I looked for the pressure at which Ti3V2N5 (R-3m) has a lattice parameter a of 2.930 Å, allowing 0.003 Å either way, and used PET-MAD-S 1.6 in UPET 0.3.1 for every run. Runs can be done at 0, 5, 10, 15 and 20 GPa and at no other setting.

I began with a run at 5 GPa and got 2.961 Å. At this point the result was too high. It is known that pressure usually shortens the lattice parameters, and that told me which side to search on. The next setting was 10 GPa, with a result of 2.944 Å. The last two runs put the target at about 14.1 GPa on a straight line. At 15 GPa, the nearest available setting, I got 2.929 Å. Since this lies within the tolerance, no further runs were needed. The search took three runs in total.